## Finding the biaxial strain in the (001) plane that gives TaW7 (C2/m) a chosen density

For TaW7 (C2/m), I searched for the biaxial strain in the (001) plane that gives a density of 19.441 g/cm³ within 0.020 g/cm³, using calculations with PBEsol in VASP. Runs were possible only at -2.25, -1.5, -0.75 and 0 %, so I had to choose from these values.

For a starting point I chose 0 %. This gave 19.147 g/cm³. The value so far was too low. Since stretching a crystal usually lowers its density, I moved to -0.75 %, which gave 19.306 g/cm³. The straight line through the two most recent points meets the target at about -1.39 %, so I chose -1.5 % as the nearest possible setting. This gave 19.450 g/cm³. Because this result is within the tolerance of the target, I did not need any further runs.